# Choosing from crystals that contain cadmium by band gap

Which of 12 crystals that contain cadmium has a band gap of 2.443 eV, within 0.100 eV? I calculated the band gap for one candidate at a time, using PBE in CP2K. The geometries come from a prior relaxation with PBEsol.

Below is the mean atomic mass of each candidate, which is already known.

```
candidate	structure	mean atomic mass (u)
CdPbS2	Cm	95.9
HfCd2SnO6	P4/m	61.8
Cd4Te2SeS	Cm	102.0
CdPbTeSO6	Pm	57.5
SrCaCd4Bi4	P2/m	141.3
Mg5Cd3S8	P222	44.7
V2CdO6	C2/m	34.5
AlCd2Ru	Pm	88.2
MgAl4CdO8	F-43m	26.6
In2CdSnSb4	Cm	118.5
Cd6Te5Se	P3m1	116.0
CdCoTeSe	Cm	94.5
```

Earlier results for crystals that contain cadmium show that those with a higher mean atomic mass mostly have a smaller band gap. I used this to choose the candidates.

I started with AlCd2Ru. Its band gap comes out as 0.000 eV. Below the target. MgAl4CdO8 has a lower mean atomic mass, 26.6 u, and gives 3.640 eV. The last two results give a linear estimate of about 46.9 u for the mean atomic mass. Among the remaining candidates, Mg5Cd3S8 is nearest at 44.7 u. It gives 2.418 eV. The result for Mg5Cd3S8, 2.418 eV, meets the target of 2.443 eV. That took three runs.